Solution: a crystal among crystals of space group I4_1/a with a set band gap

Which of 10 crystals of space group I4_1/a has a band gap of 4.5 eV, within 0.1 eV? The band gap is calculated with LDA in ABINIT, one candidate at a time. From earlier calculations we know the formation energy of each candidate. These values are collected below.

| candidate | formation energy (eV/atom) |
|---|---|
| WPbO4 | -2.1933 |
| SrMoO4 | -2.8683 |
| ZrGeO4 | -2.9596 |
| CaMoO4 | -2.8691 |
| BaMoO4 | -2.8260 |
| ZrSiO4 | -3.5248 |
| BaWO4 | -2.9533 |
| ZrHfO4 | -3.9106 |
| SrWO4 | -3.0007 |
| MoPbO4 | -2.0705 |

In crystals of space group I4_1/a, as earlier results show, the band gap is mostly smaller where the formation energy is higher. This points to which candidate to take.

First, BaMoO4 is calculated. The result is 4.0 eV.

Too low. A lower formation energy should help, so the next candidate is SrWO4, with a formation energy of -3.0007 eV/atom. It gives 4.5 eV.

Since this result lies within the tolerance, this crystal is the one sought.